# Finding the isotropic strain that gives InSb (zinc blende) a chosen pressure

We look for the isotropic strain that gives InSb (zinc blende) a pressure of 2.7 GPa, within 0.2 GPa, using PBEsol calculations in the unnamed code. The available runs cover -3, -2.5, -2, -1.5, -1, -0.5, +0.5, +1, +1.5, +2, +2.5 and +3 % and nothing in between.

Starting from +1.5 %, the calculation gives -1.7 GPa.

So far the result is too low, and compressing the lattice raises the pressure. That points the search toward -1.5 %, where the value becomes 2.2 GPa.

Drawing a straight line through the last two points puts the target near -1.88 %. The closest setting we can use is -2 %, and it yields 3.0 GPa.

Between -2 % and -1.5 %, neighbours among the available settings, the results bracket the target of 2.7 GPa without either landing inside the tolerance. -2 % comes closest, at 3.0 GPa. Linear interpolation places the target at about -1.81 %.